At which biaxial strain in the (001) plane does the in-plane stress of Zr2NiPtSi4 (Pm) come to 4.2 GPa, within 0.4 GPa? This question is answered here with PBE calculations in GPAW 26.7.0. Only the settings -2, -1, +1 and +2 % were available for the runs.

Starting at -1 %, the calculation returns -2.2 GPa. It is known that more stretching needs more tensile stress. As the current value was too low, this pointed towards +2 %, and that run returned 4.2 GPa. Finally, +2 % gives 4.2 GPa, meeting the target of 4.2 GPa after two runs.